Locating the strain along [010] under uniaxial stress that yields the required volume per atom in TiAl2 (Cmmm)

This entry records a search for the strain along [010] under uniaxial stress that brings the volume per atom of TiAl2 (Cmmm) to 16.71 Å³, with a tolerance of 0.01 Å³. Each run uses EAM in LAMMPS. Calculations are available only at -1, 0, +1 and +2 %.

The initial calculation, at 0 %, returns 16.61 Å³. At this stage the result is too low. It is known that stretching a crystal usually gives it more volume, so the search moved to +2 %, which gave 16.71 Å³. That is close enough to the target of 16.71 Å³, and the search stops after two runs.